Search among crystals of four elements by density

Sought is the one among 17 crystals of four elements whose density equals 6.381 g/cm³ within 0.300 g/cm³. Each candidate is calculated in turn with LAK using VASP 6.6.1. Below, each candidate appears with its known mean atomic mass.

| candidate | mean atomic mass (u) |
|---|---|
| Ba3Ti2SnO9 (Cmmm) | 51.4 |
| Sc2AlGaO6 (R3) | 28.3 |
| In3BAs2P2 (Pmm2) | 70.9 |
| LiVCu2S4 (P-42m) | 39.2 |
| Y3Al2InN6 (P31m) | 43.3 |
| TiVWN3 (Imm2) | 54.1 |
| NaLiSO (P3m1) | 19.5 |
| IrRuSiGe (P4mm) | 98.5 |
| Mg4SiSnO8 (F-43m) | 26.6 |
| BaBIF4 (F-43m) | 50.1 |
| VWPC (R3m) | 69.4 |
| Al2InAsP2 (P3m1) | 50.9 |
| YScH6O6 (P-6) | 16.9 |
| Hf2WSiO8 (I-4m2) | 58.1 |
| CsKSn2P2 (P3m1) | 78.6 |
| Na2TaNbO6 (Pmm2) | 41.6 |
| CsRbPtI6 (F-43m) | 130.5 |

In earlier results for crystals of four elements, those with a higher mean atomic mass were mostly the ones with a higher density. This is used to pick the next candidate. The search begins with IrRuSiGe, which gives 11.803 g/cm³. With the value above the target, LiVCu2S4 is tried next for its lower mean atomic mass of 39.2 u. The result is 2.957 g/cm³. Linear estimate from the last two results: a mean atomic mass of about 62.2 u. Nearest among those left is Hf2WSiO8 with 58.1 u. Its result is 8.098 g/cm³. A straight line through the last two results puts the target at a mean atomic mass of about 51.8 u. Of the candidates left, Ba3Ti2SnO9 comes nearest (51.4 u), and it gives 6.285 g/cm³. Since the result falls within the tolerance of the target, this crystal is the answer and the search ends.